Calculations with PBE+D3 in VASP 6.6.1 were performed for one candidate at a time, in order to identify among 9 crystals that contain chlorine one whose effective electron mass is 0.27 mₑ, within 0.01 mₑ. Earlier calculations have provided the band gap for each candidate. These values are given below.

```
candidate     structure  band gap (eV)
Cs2Sn2Br3Cl3       P4mm           0.54
Cd3Br2Cl2F2        Fmmm           2.21
AgCl          rock salt           0.91
K2BrCl           P4/mmm           4.62
Na3ClO            Pm-3m           2.12
Cd3Cl4F2         I4/mmm           2.48
Cs2Sn2Br3Cl3       Pmmm           0.51
Cs2BaPbCl6       P4/mmm           2.79
CdCl2              R-3m           3.40
```

Earlier results for crystals that contain chlorine show that those with a larger band gap mostly have a larger effective electron mass. This relation was used to guide the choice of candidates.

The search was begun with Cs2BaPbCl6, for which 0.38 mₑ was obtained.

The target having been exceeded, AgCl was chosen for its smaller band gap of 0.91 eV. Its calculation gave 0.27 mₑ.

The result matches the target of 0.27 mₑ, and the search among the crystals was ended.